A target work function sought across single layers

This entry documents a search among 12 single layers for a work function of 5.46 eV (tolerance 0.06 eV), evaluating candidates individually with PBE in CP2K.

The table below lists, for each candidate, the mean nearest-neighbour distance obtained in earlier calculations.

| candidate | mean nearest-neighbour distance (Å) |
|---|---|
| Hf3TaSe8 | 2.65 |
| ZrTiSe4 | 2.61 |
| Ta2PdSe2S4 | 2.45 |
| CrS2 | 2.36 |
| Cd3GeTeSe2S | 2.73 |
| HfGeSe3S | 2.58 |
| VMoS4 | 2.37 |
| Nb2PdSe2S4 | 2.45 |
| TaSbSe4 | 2.63 |
| NbSnSe4 | 2.65 |
| Sc4CCl4O | 2.40 |
| V2PdSe2S4 | 2.40 |

Earlier results for single layers show that those with a larger mean nearest-neighbour distance mostly have a smaller work function. This guides the choice of the next candidate. The first candidate is Nb2PdSe2S4, with a work function of 5.63 eV. To bring the result down, a crystal with a larger mean nearest-neighbour distance is chosen, namely HfGeSe3S at 2.58 Å, and it yields 6.01 eV. HfGeSe3S moved the result away from the target, showing that the mean nearest-neighbour distance is not all that matters. As the result exceeds the target, the next candidate should have a larger mean nearest-neighbour distance. Cd3GeTeSe2S, with 2.73 Å, yields 4.39 eV. A linear estimate from the last two results places the target near a mean nearest-neighbour distance of 2.63 Å. The closest remaining candidate is TaSbSe4, at 2.63 Å, which yields 5.20 eV. A straight line through the last two results puts the target at a mean nearest-neighbour distance of about 2.60 Å. Of the remaining candidates, ZrTiSe4 comes nearest (2.61 Å) and gives 5.49 eV. This value lies within the tolerance, which identifies the crystal sought. The search stops after five runs.